The thickness of a film with (110) faces at which the mean nearest-neighbour distance of InN (zinc blende) reaches 2.07 Å, within 0.01 Å, is sought by calculations with PET-OMat-S in UPET 0.3.1. Only the settings 3.6, 7.1, 10.7 and 14.3 Å are available for runs.

The initial calculation is performed at 14.3 Å and yields 2.16 Å. The first run was made at one end of the available settings, and its value was too high. Only settings on one side remain, so 7.1 Å was run next. It gave 2.13 Å. As the last step fell short, the search continues in the same direction at 3.6 Å, where 2.07 Å is found. This lies within the tolerance of the target, and the search is stopped here.

The table below lists every run described above, in the order performed.

| thickness (Å) | mean nearest-neighbour distance (Å) |
|---|---|
| 14.3 | 2.16 |
| 7.1 | 2.13 |
| 3.6 | 2.07 |